Finding the biaxial strain in the (001) plane that gives GaAs (zinc blende) a chosen density

The density of GaAs (zinc blende) is to be brought to 5.03 g/cm³, within 0.01 g/cm³, by choosing the biaxial strain in the (001) plane. SevenNet-0 calculations in SevenNet 0.13.0 are used. Runs can be made at -2, -1, 0, +1 and +2 % only.

The first run is made at 0 %. The result is 5.05 g/cm³.
The last result was too high. In general, stretching a crystal usually lowers its density. This led to +2 % as the next setting, with a result of 4.96 g/cm³.
The runs at 0 % and +2 % enclose the target. The next run, at +1 %, gives 5.00 g/cm³.
The search ended without a suitable setting. The settings 0 % and +1 % are neighbours, and the target lies between their results. Neither result is within the tolerance. The closest is 0 %, with 5.05 g/cm³. Linear interpolation places the target of 5.03 g/cm³ at about +0.4 %.